# Finding a crystal with a chosen formation energy among crystals of space group Cmcm

The question in this section is which of 12 crystals of space group Cmcm has a formation energy of −1.38 eV/atom, to within 0.07 eV/atom. The formation energy was calculated one candidate at a time with PBEsol in Quantum ESPRESSO. Values of the mean nearest-neighbour distance from earlier calculations are available for all the candidates and are listed in the table.

```
candidate  mean nearest-neighbour distance (Å)
YVAl6                                   2.7690
Al2Ni                                   2.5169
LiCuO                                   1.8328
Ag2SiO3                                 1.8070
Ta2AlC3                                 2.1606
ScSi                                    2.5812
CaRhO3                                  2.0516
VPb3N3                                  2.0916
MgGeO3                                  1.9371
LaCN2F                                  1.7571
NaNiF3                                  2.0566
CsAgO                                   2.3378
```

Earlier results for crystals of space group Cmcm show that those with a larger mean nearest-neighbour distance mostly have a higher formation energy, and this was used to guide the choice of candidates. For the first candidate, ScSi, the formation energy is −0.91 eV/atom. Since the result is too high, I moved to CsAgO, whose mean nearest-neighbour distance is smaller at 2.3378 Å, and this gives −0.77 eV/atom. For CsAgO the value went the wrong way, which shows that the mean nearest-neighbour distance does not decide everything. The search carries on from here. Since the result is too high, I moved to VPb3N3, whose mean nearest-neighbour distance is smaller at 2.0916 Å, and this gives 0.18 eV/atom. This is further from the target than before, despite the mean nearest-neighbour distance of VPb3N3, so the mean nearest-neighbour distance alone cannot guide the search. I carried on nonetheless. Since the result is too high, I moved to LaCN2F, whose mean nearest-neighbour distance is smaller at 1.7571 Å, and this gives −1.76 eV/atom. Based on a straight line through the last two results, the mean nearest-neighbour distance needed is about 1.8226 Å. The closest remaining candidate is LiCuO (1.8328 Å), giving −1.11 eV/atom. A linear estimate based on the last two results suggests a mean nearest-neighbour distance of about 1.8014 Å. Of the remaining crystals, Ag2SiO3 (1.8070 Å) lies nearest to this, and its result is −1.40 eV/atom. This is close enough to −1.38 eV/atom to meet the tolerance, so this crystal is the one that was wanted.